## Finding the thickness of a film with (100) faces that gives TiSi (Cmmm) a target mean nearest-neighbour distance

For TiSi (Cmmm), the thickness of a film with (100) faces is varied until the mean nearest-neighbour distance reaches 2.631 Å within 0.001 Å. All runs use MACE-MPA-0 in MACE 0.3.16. Only the settings 3.6, 5.4, 7.2 and 9 Å are supported for runs.

The search starts at 3.6 Å, where the result is 2.662 Å. With the first run at an end of the range and its value too high, only one direction is left to explore. The workflow continues with 5.4 Å: 2.660 Å. The result moved toward the target but fell short, so the next run is at 7.2 Å, further on. It gives 2.633 Å. The direction was right, the step too small. Continuing to 9 Å gives 2.631 Å. The target of 2.631 Å is met within the tolerance after four runs.

The complete sequence of runs, as performed, is given in the table that follows.

```
thickness (Å)  mean nearest-neighbour distance (Å)
3.6                                          2.662
5.4                                          2.660
7.2                                          2.633
9                                            2.631
```